**Crystals of space group P3m1 that contain oxygen screened by density**

With PBE in the unnamed code, 12 crystals of space group P3m1 that contain oxygen are calculated one at a time until a density within 0.080 g/cm³ of 6.287 g/cm³ is found.

For each candidate the mean atomic mass is known in advance. The table gives these values.

```
candidate  mean atomic mass (u)
In3O                         90
Zn2Ga2O3                     45
La3YO6                       60
Zn2CdO3                      49
Mg3Zn2O3                     31
Zn6O                         58
Ga3InO3                      53
Sr4AlO5                      46
Zn3O                         53
Zn5BiO                       79
HfSi3O8                      33
Zn2BeO3                      31
```

The choice is guided by earlier results for crystals of space group P3m1 that contain oxygen: in most of them, a higher mean atomic mass is accompanied by a higher density.

Candidate 1: Sr4AlO5. Result: 4.476 g/cm³. Since the value lies below the target, Zn5BiO is chosen for its higher mean atomic mass of 79 u. Its result is 7.560 g/cm³. A straight line through the last two results puts the target at a mean atomic mass of about 65 u. Of the remaining candidates, La3YO6 (60 u) comes nearest, and it gives 6.267 g/cm³. La3YO6 meets the target of 6.287 g/cm³ with 6.267 g/cm³, after three runs.